# Looking for the volume per atom that gives Al (Pm-3m) the wanted pressure

Goal for Al (Pm-3m): find the volume per atom at which its pressure reaches 2.4 GPa, within 0.7 GPa. We calculate this with RPBE in the unnamed code. The available settings are limited to 18.088, 18.911, 19.733, 20.556, 21.378, 22.2 and 23.022 Å³, and the answer must be sought among these.

At 22.2 Å³ the first run comes out at -3.6 GPa. With the value too low and knowing that a smaller volume means a higher pressure, we step over to 21.378 Å³. That run gives -2.0 GPa. From a straight line through the two latest results, the target should be near 19.12 Å³. At 18.911 Å³, the closest option, the result is 5.5 GPa. A straight line through the last two runs hits the target at about 19.93 Å³. The nearest available setting is 19.733 Å³, which gives 2.4 GPa. That meets the target: 19.733 Å³ gives 2.4 GPa, after four runs.